Sought is a crystal among 12 crystals that contain tantalum whose density is 7.5 g/cm³ (within 0.1 g/cm³). Candidates are calculated one after the other with GFN1-xTB, using tblite 0.8.0.

Known values of mean atomic mass for all candidates are given in the following table.

| candidate | mean atomic mass (u) |
|---|---|
| TaWMo2Se3S5 (Pm) | 79.5 |
| TaSi5Ge3C3 (P3m1) | 47.9 |
| TaSi5C6 (P31m) | 32.8 |
| TaMo3Se8 (P-6m2) | 91.7 |
| TaSi4C5 (Imm2) | 35.3 |
| ZrTa2Si9C12 (P31m) | 35.4 |
| TaW2MoS8 (P3m1) | 75.1 |
| TaW2MoS8 (Pmm2) | 75.1 |
| TaSi3Ge3C (P3m1) | 61.9 |
| TaW2MoS8 (P1) | 75.1 |
| Hf2TaSi9C12 (P31m) | 39.0 |
| Ta2NbSi9C12 (P31m) | 35.5 |

Among crystals that contain tantalum, a higher mean atomic mass has mostly been found together with a higher density in earlier results. The choice of the next candidate was guided by this.

1. The search is started with TaSi5Ge3C3. Its density is found to be 4.9 g/cm³.
2. With the result below the target, TaMo3Se8 is calculated next, as its mean atomic mass of 91.7 u is higher. This yields 7.7 g/cm³.
3. With the result above the target, TaWMo2Se3S5 is calculated next, as its mean atomic mass of 79.5 u is lower. This yields 7.4 g/cm³.

The search is complete at this point. The crystal sought is this one, found after three runs.